Finding the share of O replaced by N that gives Ti2O (CdI2 type) the wanted lattice parameter a

Calculations with the unnamed plane-wave code at the r2SCAN+rVV10 level are employed to determine the share of O replaced by N at which the lattice parameter a of Ti2O (CdI2 type) equals 2.9624 Å within 0.0008 Å. Calculations are available only at 0, 5.56, 11.11 and 25 %, so the answer has to be drawn from these settings.

The search begins at 11.11 %, where the result is 2.9530 Å. The first value undershoots, and to learn which way to proceed a run at 25 % is added, which gives 2.9628 Å. This value is within the tolerance of the target, so no further runs were needed, and the search was complete after two runs. Between the calculated settings, exactly 2.9624 Å would correspond to roughly 24.43 %.